Among 13 crystals of four elements, one with an elastic constant C13 of 161.1 GPa, within 5.0 GPa, is to be found. Candidates are calculated one at a time with PET-OMat-S in UPET. Known volume per atom of the candidates, from previous calculations:

| candidate | structure | volume per atom (Å³) |
|---|---|---|
| Ti2AlMoC2 | P6_3mc | 12.481 |
| Mg2ZnCdSe4 | P3m1 | 26.853 |
| Ga4InSb4P | R3m | 29.443 |
| Hf2WMoN4 | P4mm | 10.916 |
| LaZn2AlAs | P4/nmm | 20.742 |
| Mn6FePtN2 | P4/mmm | 11.517 |
| Ta5V2SiC6 | R3m | 11.460 |
| Hf2TiSiO8 | I-4m2 | 11.658 |
| Sc3Al3Ga2Ni | P-62m | 17.290 |
| Ba2NbFeO6 | P4/mmm | 13.985 |
| ZrFe2PbO6 | R3 | 12.493 |
| Fe6Co6NiPt | P4mm | 11.738 |
| TiNb2CoCu6 | P4mm | 13.531 |

Earlier results for crystals of four elements show that those with a larger volume per atom mostly have a lower elastic constant C13. This was used to guide the choice.

The first candidate is Ba2NbFeO6, with an elastic constant C13 of 86.3 GPa. The value lies below the target. A smaller volume per atom is therefore sought, and Hf2WMoN4, at 10.916 Å³, gives 164.0 GPa. With this, a crystal matching the target of 161.1 GPa is identified. The search ends here.